Dependence of the maximum gap near the Fermi level of Zn2SeS (P3m1) on share of Zn replaced by Li

This section determines the share of Zn replaced by Li for which the maximum gap near the Fermi level of Zn2SeS (P3m1) is 1.581 eV within 0.020 eV. All runs use PBE in VASP 6.6.1. Runs are available at 0, 5.56, 12.5 and 25 % and at no intermediate or further settings.

Starting at 25 %, the calculated value is 1.792 eV. With the first run at the edge of the range giving too high a value, the search could only move in one direction. 5.56 % was therefore used next and gave 1.592 eV. Since this is close enough to 1.581 eV, the search is complete.